Finding the biaxial strain in its plane that gives SnSe2 (single layer) a chosen film height

We vary the biaxial strain in its plane for SnSe2 (single layer). The goal is a film height of 3.210 Å, within 0.006 Å. The calculations use PBEsol in GPAW. The runs are limited to -1.5, 0, +1.5 and +3 %.

The first setting tried is 0 %. It yields 3.173 Å.

This value is too low. One run does not show which way to go. So we make a second run at +3 %. It gives 3.096 Å.

By a straight line through the last two points, the target lies at about -1.4 %. We run at -1.5 %, the nearest setting. This gives 3.211 Å.

This result matches 3.210 Å within the tolerance. So the search is complete.